# Finding the wanted volume per atom among crystals that contain zinc

This exercise looks for a volume per atom of 27.464 Å³, within 0.500 Å³, among 10 crystals that contain zinc. Candidates are run one after the other with PET-OMat-S in UPET 0.3.1. The mean atomic mass needs no new calculation. Its values for all candidates are:

```
candidate	structure	mean atomic mass (u)
Zn5Te2S3	C2	67.83
MgZnCd2S4	I-4	55.34
Mg3Zn2S5	Immm	36.40
ZnCu2O4	I4_1/amd	36.64
K3Zn2HgSb3	R32	90.44
Mg5Zn2Se7	Immm	57.51
ZnCuS4	P2_1/c	42.86
ZnCoNiSn	P4mm	75.43
Zn3Hg2S5	R3m	75.76
ZnCd5Se4S2	P3m1	83.95
```

For crystals that contain zinc, earlier results link a higher mean atomic mass to a larger volume per atom in most cases. The choice of candidates follows this rule.

We start with Mg5Zn2Se7 and obtain a volume per atom of 20.506 Å³.

The value is too low. Zn3Hg2S5, with a higher mean atomic mass of 75.76 u, comes next and gives 22.749 Å³.

We need a higher value and therefore a higher mean atomic mass. The next candidate, K3Zn2HgSb3 (90.44 u), yields 34.109 Å³.

A straight line through the last two results puts the target at a mean atomic mass of about 81.85 u. Of those left, ZnCd5Se4S2 comes nearest (83.95 u), and it gives 27.578 Å³.

The search ends with this crystal, which meets the target after four runs.